The task is to find which of 12 crystals of three elements has a refractive index of 1.83, to within 0.03. We work through the candidates one by one. The calculations use PBE+D3(BJ) in Quantum ESPRESSO. The crystal structures were relaxed with PBEsol before these calculations.

For each candidate, the band gap is already known from earlier calculations. The table shows these values.

| candidate | structure | band gap (eV) |
|---|---|---|
| LaClO | P4/nmm | 4.09 |
| Si2N2O | Cmc2_1 | 5.05 |
| Na2BrCl | P4/mmm | 4.64 |
| Na3Cl2F | I4/mmm | 5.01 |
| LaIO | P4/nmm | 3.33 |
| Li3Cl2F | I4/mmm | 6.23 |
| Be4TeSe3 | P-43m | 2.00 |
| Cs2TeCl6 | Fm-3m | 2.64 |
| KIO3 | R3m | 2.20 |
| Ca3CdO4 | Cmmm | 2.74 |
| KBrO3 | R3m | 3.59 |
| Al3InN4 | P3m1 | 1.48 |

For crystals of three elements, earlier results show that the band gap and the refractive index mostly move in opposite ways. So a larger band gap points to a lower refractive index. I chose candidates with this in mind. We start with LaClO. The result is 2.09. The result is above the target. The next candidate should have a larger band gap. We choose Si2N2O, at 5.05 eV. It gives 1.83. That matches the target of 1.83 within the tolerance. The search ends with this crystal.